We look for the biaxial strain in the (001) plane that gives CaMoO3 (Cmcm) a volume per atom of 10.55 Å³, within 0.04 Å³, using PBEsol calculations in VASP 6.6.1. Runs can only be set up at the following settings: -4.5, -3, -1.5 and 0 %.

A first calculation at 0 % yields 11.06 Å³.

So far the result is too high, and it is known that stretching a crystal usually gives it more volume. The search therefore continues with −3 % and obtains 10.55 Å³. This result lies within the tolerance, and the search ends here.